The goal is to find the biaxial strain in the (0001) plane at which the density of Ti3Ga (P6_3/mmc) comes to 5.39 g/cm³, give or take 0.01 g/cm³. The tool for this is r2SCAN, run in the unnamed code. The calculations could be run only at -1.5, -0.75, 0, +0.75 and +1.5 %.

The search begins at 0 %, which gives 5.48 g/cm³. The value stands too high at this point. Because stretching a crystal usually lowers its density, the right move is clear. The search goes to +0.75 %. There it finds 5.42 g/cm³.

Right direction, not far enough. The search continues at +1.5 %, which yields 5.37 g/cm³. The two neighbouring settings +0.75 % and +1.5 % enclose the target of 5.39 g/cm³. Yet neither result lands within the tolerance. There is no setting in between to try. The best available is +1.5 %, at 5.37 g/cm³. A linear estimate places the target near +1.20 %.